A worked search through films with (010) faces for a given surface energy

The task is to find which of 12 films with (010) faces has a surface energy of 0.29 J/m², within 0.07 J/m². For this, the surface energy of one candidate after another is calculated with MACE-MPA-0+D3(BJ), using MACE. The mean nearest-neighbour distance of each candidate is known from earlier calculations and is listed in the following table.

```
candidate        crystal structure    film  mean nearest-neighbour distance (Å)
Mg5ZnO6(010)                  Cmmm  12.7 Å                                2.107
Al4CO4(010)                 Cmc2_1   8.6 Å                                1.784
Al4GaSb5(010)                 Imm2  10.9 Å                                2.638
K3Na2Cl5(010)                 Immm   9.1 Å                                2.943
Na2PbO2(010)            P2_12_12_1  10.1 Å                                2.233
LiInSe2(010)                Pna2_1  17.1 Å                                2.515
Li2PdO2(010)                  Immm   7.6 Å                                1.941
In2Ag3BiO6(010)               C2/m   5.1 Å                                2.095
SnSiO4(010)                   Cmmm  16.1 Å                                1.853
Ta2As3P(010)                    Cm   8.3 Å                                2.525
Y2Si2O7(010)                P2_1/c   5.4 Å                                1.743
In3AsPN(010)                    Cm   6.1 Å                                2.277
```

The choice of candidates can be guided by earlier results for films with (010) faces. In those, the surface energy was mostly lower when the mean nearest-neighbour distance was larger. The first candidate is LiInSe2(010), for which a surface energy of 0.56 J/m² is obtained. The value is too high. The next candidate is therefore Al4GaSb5(010), whose mean nearest-neighbour distance of 2.638 Å is larger, and 0.75 J/m² is found for it. With Al4GaSb5(010), the search has moved away from the target, contrary to the rule of thumb. Mean nearest-neighbour distance is thus only a rough guide, and further candidates are tried. A larger mean nearest-neighbour distance should bring the value down, so K3Na2Cl5(010) is chosen, with 2.943 Å. Its result is 0.24 J/m². So the answer is K3Na2Cl5(010): its result of 0.24 J/m² meets the target.